At which share of N replaced by As does the volume per atom of AlN (wurtzite) come to 15.57 Å³, to within 0.60 Å³? Calculations with PET-OMAD-S in UPET 0.3.1 are used to find out. Only the settings 0, 16.7, 50, 83.3 and 100 % can be run.

A first calculation at 100 % yields 22.89 Å³. Starting from an end setting gave a result that is too high. The search therefore proceeds in the one direction left open, to 50 %, where the result is 15.46 Å³. This meets the target of 15.57 Å³ within the tolerance, and the search stops here. An interpolation between the runs places the exact value of 15.57 Å³ near 50.7 %.